For CsRb3Se6 (Cm), the biaxial strain in the (001) plane is varied until the minimum direct gap reaches 1.52 eV within 0.01 eV, with each run calculated by HSE06@PBE in GPAW. All structures used here had first been relaxed with PBEsol. At settings other than -4.5, -3, -1.5 and 0 %, no runs could be done.

The search begins at −3 %, and the result there is 1.42 eV. The value is too low. Since a single run does not show the direction, a second run follows at −4.5 %, giving 1.35 eV. A linear estimate from the last two runs puts the target at about −0.9 %, so the next run is at −1.5 %, the nearest setting available. It gives 1.49 eV. The value approached the target but did not reach it, so 0 % is tried next and gives 1.54 eV. Settings −1.5 % and 0 % are neighbours, and their results bracket 1.52 eV. Since neither result falls within the tolerance, no setting was found. The closest result, 1.54 eV, belongs to 0 %. A linear estimate places the target at about −0.6 %.